## Crystals that contain indium screened for a target effective electron mass

One candidate at a time, r2SCAN calculations in the unnamed plane-wave code are used to find which of 12 crystals that contain indium reaches an effective electron mass of 0.040 mₑ, to within 0.010 mₑ. From earlier calculations, the band gap is available for every candidate. These values are tabulated below.

```
candidate            band gap (eV)
Al2Ga2InSb5 (R3m)            0.400
Al3GaInSb5 (R3m)             0.472
Ga2In3P5 (Imm2)              1.318
ScGa2InO6 (P-3m1)            2.816
InBiF4 (Cmmm)                1.548
Al2GaInSbP3 (P1)             1.067
In4SiSnO10 (Amm2)            1.895
Al3Ga2In3As2P6 (P1)          1.490
Al3InO6 (R3)                 4.488
AlIn2N3 (C2/m)               1.175
AlIn2SbAs2 (Cm)              0.485
AlIn3O6 (Cm)                 1.790
```

In earlier results for crystals that contain indium, the effective electron mass is mostly larger where the band gap is larger. This was taken as a guide for the search among crystals that contain indium.

Starting with InBiF4, an effective electron mass of 0.698 mₑ is obtained. To bring the value down, Al2Ga2InSb5 is calculated (band gap 0.400 eV, smaller): 0.042 mₑ. With this result the search ends, since this crystal is the one being looked for.